**Crystals that contain lithium screened for a given formation energy**

The aim was to find which of 11 crystals that contain lithium had a formation energy of -2.3024 eV/atom, within 0.0800 eV/atom. The formation energy was calculated for one candidate at a time with WC in SIESTA. Values of the volume per atom from earlier calculations are given below for all candidates.

```
candidate      structure  volume per atom (Å³)
KLiO        half-Heusler                 16.07
LiBeAs            P4/nmm                 14.24
Li5In3O4            C2/m                 14.92
LiMg2Pd          Heusler                 16.72
Li3AlGa2O6          C2/m                  8.76
Li2TaNbO6             R3                 10.58
LiTa2Au             Pmmm                 16.30
LiPt           CsCl type                 12.41
Cs2LiInI6         P4/mmm                 40.02
Li2O               Pn-3m                 12.08
Li2AgF3         P6_3/mcm                 10.75
```

Earlier results for crystals that contain lithium showed that those with a larger volume per atom mostly had a higher formation energy. This guided the choice of candidates. The search began with Li5In3O4, which gave -1.2240 eV/atom. Too high, so the search moved to a smaller volume per atom, choosing Li3AlGa2O6 at 8.76 Å³. It gave -2.3506 eV/atom. Target met: Li3AlGa2O6, with -2.3506 eV/atom, after two runs.